### Finding the pressure at which YSb (rock salt) reaches a target lattice parameter a

The task is to find the pressure at which YSb (rock salt) has a lattice parameter a of 6.060 Å, to within 0.006 Å. Calculations with PBEsol, performed in GPAW 26.7.0, provide the answer. Each run must use one of the following settings: 0, 1.5, 3 and 4.5 GPa.

A first calculation is made at 0 GPa. The result is 6.107 Å. It is known that pressure usually shortens the lattice parameters. With the present value too high, the search therefore continues with 1.5 GPa, and the result is 6.063 Å. This result lies within the tolerance of the target, and the search ends here.